## Determination of the shear strain between [0001] and [11-20] at which SiGe3 (P3m1) attains a specified mean nearest-neighbour distance

Calculations with PET-OMat-S in UPET are used to establish the shear strain between [0001] and [11-20] that gives SiGe3 (P3m1) a mean nearest-neighbour distance of 2.438 Å, to within 0.001 Å. No settings other than 0, +2.25, +4.5 and +6.75 % are available for runs.

The initial run is carried out at +6.75 % and gives 2.434 Å.

The first run was made at an extreme of the available settings, and the value obtained was too low. Only the settings on one side therefore remain, and +4.5 % is taken next. It gives 2.438 Å.

The result agrees with the target, 2.438 Å, to within the tolerance. The search is therefore stopped.